**Search over pressure for a chosen density of Ba2CaTeO6 (Fm-3m)**

r2SCAN+SOC calculations in the unnamed plane-wave code are used to find the pressure at which Ba2CaTeO6 (Fm-3m) has a density of 6.02 g/cm³, to within 0.03 g/cm³. Runs are limited to 0, 3, 6 and 12 GPa.

The first run, at 12 GPa, gives 6.54 g/cm³.
So far the result is too high. Because pressure raises the density, the search moves to 6 GPa. The result there is 6.29 g/cm³.
From a linear estimate, the target lies at about −0.5 GPa. Running the nearest setting, 0 GPa: 6.01 g/cm³.
This meets the target within the tolerance, and no further runs are needed.